### A search over the strain along [010] under uniaxial stress for a given minimum direct gap of ZrSi2N4 (Pm)

The exercise asked at which strain along [010] under uniaxial stress the minimum direct gap of ZrSi2N4 (Pm) reached 2.30 eV, within 0.03 eV. Calculations with r2SCAN in the unnamed plane-wave code were used to answer it. We took the crystal structures as previously relaxed with PBE. The available settings were -3.6, -2.4, -1.2 and 0 %, and no calculations were made between or beyond them.

Starting at 0 %, we found 2.67 eV. With the first run at the end of the available range and its result too high, every remaining candidate lay on one side. We took -2.4 % next and obtained 2.40 eV. Treating the last two results as lying on a straight line gave an estimate of about -3.3 %, so the next run was made at -3.6 %, yielding 2.23 eV. The settings -3.6 % and -2.4 % were neighbours, and the target of 2.30 eV lay between their results. Neither result fell within the tolerance, so the search ended without a match. The closer of the two was -3.6 %, with 2.23 eV. A straight line between the two results reached the target at about -3.1 %.